Finding the biaxial strain in the (0001) plane that gives Al2SbAs (R3m) a chosen minimum direct gap

The question here is at which biaxial strain in the (0001) plane the minimum direct gap of Al2SbAs (R3m) comes to 0.97 eV, to within 0.01 eV. Calculations with r2SCAN in VASP are used to find it. The settings open to us are limited to -1.5, -0.75, 0, +0.75 and +1.5 %, so only these can be considered.

We start with 0 % and obtain 0.89 eV. This is too low, and a single run does not tell us which way to go, so we make a second run at +0.75 %. It gives 0.84 eV. If we draw a straight line through the last two results, it meets the target near −1.20 %. We therefore run at −1.5 %, the closest available setting, and obtain 0.97 eV. The result is within the tolerance of the target value, so no further runs are needed. In total the search took three runs.

To close, the runs are set out below in the sequence in which they were done.

\begin{tabular}{lr}
\hline
strain (\%) & minimum direct gap (eV) \\
\hline
0 & 0.89 \\
0.75 & 0.84 \\
-1.5 & 0.97 \\
\hline
\end{tabular}